For GaP (wurtzite), the biaxial strain in the (0001) plane is sought at which the strain normal to the plane comes to 0.3 %, with a tolerance of 0.1 %. Each run is a PBE+D3 calculation in GPAW 26.7.0. Calculations are available only at -1.5, -0.75, +0.75 and +1.5 %.

The initial run is made at -1.5 % and gives 0.6 %. It is known that a crystal that is stretched in a plane usually gets thinner across it. Given a result that is too high, the search continued with -0.75 %, which gave 0.3 %. The result is close enough to 0.3 % to lie within the tolerance, so the search stops here.